At what pressure does SrSe (rock salt) have a melting point of 3152.7 K, within 30.0 K? This is determined by calculation, using r2SCAN in VASP. Melting was simulated with a machine-learned potential, and the result corrected to r2SCAN. Runs are limited to 0, 1, 2 and 4 GPa, and no intermediate settings are available.

The first run, at 0 GPa, gives 2462.0 K. The initial run was made at a limit of the range, and its value is below the target. With only one side left to explore, the next run is 1 GPa. The result is 2694.7 K. The last two runs, joined by a straight line, point to about 3.0 GPa. The run at 2 GPa, the nearest available, gives 2895.6 K. Drawing a straight line through the two most recent results puts the target near 3.3 GPa. At 4 GPa, the closest available setting, the result is 3156.2 K. The result is within tolerance of the target of 3152.7 K, and the search closes here.

For reference, all runs are tabulated below in chronological order.

| pressure (GPa) | melting point (K) |
|---|---|
| 0 | 2462.0 |
| 1 | 2694.7 |
| 2 | 2895.6 |
| 4 | 3156.2 |